**Finding the biaxial strain in the (001) plane at which Ge2SnN4 (Imma) has a desired minimum direct gap**

The aim was to find the biaxial strain in the (001) plane at which Ge2SnN4 (Imma) attained a minimum direct gap of 0.35 eV within 0.02 eV. Calculations were performed with LDA in CP2K 2026.2. The calculations were carried out on structures relaxed with PBE. Only the settings -0.75, 0, +0.75 and +1.5 % were available for the calculations.

The starting point was 0 %, with a result of 0.57 eV. With the value above the target and only one run available, the direction was unknown. A second run at +0.75 % gave 0.46 eV. A linear estimate based on the last two runs gave about +1.50 %, and the next calculation was made at the nearest setting, +1.5 %. It gave 0.36 eV. This met the target of 0.35 eV within the tolerance, completing the search after three runs.